### Setting the density of VWSe2S2 (P-6m2) by varying the biaxial strain in the (0001) plane

The aim is the biaxial strain in the (0001) plane at which VWSe2S2 (P-6m2) has a density of 7.026 g/cm³, to within 0.020 g/cm³. Calculations use PBE+D3(BJ) in VASP 6.6.1. The choice is limited to -3, -2, -1 and 0 %, since calculations are possible at these settings and at no others.

First, 0 %: the run gives 6.923 g/cm³. It is known that stretching a crystal usually lowers its density. Because the current value is too low, the next run used -1 % and obtained 7.035 g/cm³. This meets the target. The answer is -1 %, with 7.035 g/cm³, found in two runs. Between the runs, interpolation puts exactly 7.026 g/cm³ at about -0.92 %.